The transverse strain of YMo4N5 (P4/mmm) as a function of strain along [001] under uniaxial stress

The question here: at what strain along [001] under uniaxial stress does the transverse strain of YMo4N5 (P4/mmm) reach -1.22 %, within 0.10 %? We answer it with PBEsol calculations in VASP 6.6.1. In this set of calculations, runs are possible at -3, -1.5, +1.5 and +3 % and nowhere in between.

At +1.5 %, the first result is -0.57 %. The current value is too high. From physics, a crystal that is stretched in one direction usually shrinks across it, so the search moves on to +3 %. The result is -1.18 %. That meets the target, so we stop after two runs.